### Tuning CaS (rock salt) to a wanted transverse strain by varying the strain along [001] under uniaxial stress

At what strain along [001] under uniaxial stress does CaS (rock salt) reach a transverse strain of -0.26 %, to within 0.03 %? Calculations with MACE-MPA-0+D3(BJ) in MACE can settle this. For this one, runs can be done at -2, -1, +1 and +2 % and nowhere in between.

I started at -2 %, which gives 0.26 %.

At this point the result is too high. The physics helps here: a crystal that is stretched in one direction usually shrinks across it. So +1 % is the sensible next step, and it returns -0.13 %.

From the last two results, a straight line hits the target at roughly +2.0 %. The nearest setting, +2 %, gives -0.25 %.

That meets the target within the tolerance, and the search ends here.